We search 11 crystals of four elements for a longitudinal speed of sound of 7.6 km/s, allowing 0.1 km/s. The longitudinal speed of sound of each candidate is computed separately with MACE-MPA-0 in MACE 0.3.16. Known values of the mean nearest-neighbour distance, from earlier calculations, are as follows:

| candidate | mean nearest-neighbour distance (Å) |
|---|---|
| LaScB2Se6 (R-3) | 2.1431 |
| HfTiCrN3 (P3m1) | 2.1153 |
| RbHf2AlO6 (P4/mmm) | 2.0432 |
| MnPd2Pt2Ru3 (Pmmm) | 2.6725 |
| NiPdSiGe (Pmm2) | 2.4558 |
| Al4Te2SeS (Pm) | 2.4849 |
| NbAlCoPt (Pmmm) | 2.6232 |
| CoNiSi2Ge2 (R3m) | 2.3394 |
| KLaHf2O6 (P4/mmm) | 2.2198 |
| Mg2Cd2SeS3 (Amm2) | 2.5195 |
| NaLiAl2O4 (C222_1) | 1.8682 |

For crystals of four elements, earlier results link a larger mean nearest-neighbour distance to a lower longitudinal speed of sound in most cases. Candidates are picked with this in mind. The first candidate is LaScB2Se6, and its longitudinal speed of sound comes out as 4.0 km/s. Since the value is below the target, we turn to NaLiAl2O4, with a smaller mean nearest-neighbour distance of 1.8682 Å. It returns 7.5 km/s. With this, the crystal that was looked for is found.